## Search over strain along [010] under uniaxial stress for a set density in CoNiCu (Cm)

For CoNiCu (Cm), the question is which strain along [010] under uniaxial stress gives a density of 9.433 g/cm³, to within 0.005 g/cm³. It is answered with PBEsol calculations in VASP 6.6.1. Only the following settings can be calculated: -3, -2, -1 and 0 %.

First run: 9.367 g/cm³ at 0 %. The value so far is too low. Since stretching a crystal usually lowers its density, the next setting is −1 %, which gives 9.400 g/cm³. A linear estimate from the last two runs puts the target near −2.0 %. The closest setting available, −2 %, gives 9.435 g/cm³. That meets the target of 9.433 g/cm³ within the tolerance, and the search stops after three runs.

Table of runs, in order of execution:

| strain (%) | density (g/cm³) |
|---|---|
| 0 | 9.367 |
| −1 | 9.400 |
| −2 | 9.435 |